The biaxial strain in the (100) plane at which HfTaC2 (P-4m2) reaches a target strain normal to the plane

At which biaxial strain in the (100) plane does the strain normal to the plane of HfTaC2 (P-4m2) come to −1.82 %, within 0.20 %? We determine this with PBEsol in VASP. Calculations are possible at -2, -1, +1 and +2 % and at no intermediate or further settings.

The first run, at −2 %, gives 2.15 %.

So far the result is too high, and a crystal that is stretched in a plane usually gets thinner across it. The search therefore continues with +1 % and obtains −0.91 %.

Drawing a straight line through the last two results, we expect the target at about +1.9 %. The nearest setting, +2 %, yields −1.73 %.

This lies within the tolerance of the target, so the search ends.